This record covers a search among 9 crystals of space group P4_2/nmc for a lattice parameter a of 3.7629 Å within 0.0300 Å. The lattice parameter a of each candidate was calculated individually, using PBE+D3(BJ) in Quantum ESPRESSO.

For all candidates, the mean atomic mass was available beforehand, as listed below.

| candidate | mean atomic mass (u) |
|---|---|
| SiS2 | 31 |
| GeSe2 | 77 |
| PbS2 | 90 |
| GeS2 | 46 |
| HgI2 | 151 |
| ZnCl2 | 45 |
| SnS2 | 61 |
| GeO2 | 35 |
| GeTe2 | 109 |

Among crystals of space group P4_2/nmc, earlier data showed mean atomic mass and lattice parameter a mostly rising together: a higher mean atomic mass usually meant a larger lattice parameter a. Candidates were picked accordingly.

1. HgI2 was calculated first. Its lattice parameter a came out at 4.4107 Å.
2. To bring the value down, a lower mean atomic mass was needed. PbS2, at 90 u, was calculated and returned 4.0808 Å.
3. The last two results, joined by a straight line, indicated a mean atomic mass of roughly 31 u. The next candidate was SiS2 (31 u), giving 3.3519 Å.
4. A straight-line estimate through the two latest results pointed to a mean atomic mass near 64 u. Among the candidates left, SnS2 (61 u) was closest. Its result was 3.7722 Å.

This crystal satisfied the criterion, and the search was closed.